### Finding the biaxial strain in the (0001) plane that gives SnO2 (P6_3mc) a target mean nearest-neighbour distance

At which biaxial strain in the (0001) plane does the mean nearest-neighbour distance of SnO2 (P6_3mc) come to 2.139 Å, within 0.002 Å? Calculations with CHGNet 0.3.0+D3(BJ) in the chgnet package answer this. The data set covers 0, +1.5, +3 and +4.5 % and no intermediate settings.

First, at 0 %: 2.112 Å. The value so far is too low. Since stretching a crystal usually moves its atoms apart, the next run uses +1.5 %, which gives 2.126 Å.

The last two runs, joined by a straight line, point to about +2.9 %. The nearest setting available is +3 %, and it gives 2.138 Å. With the target of 2.139 Å met within the tolerance, the search ends.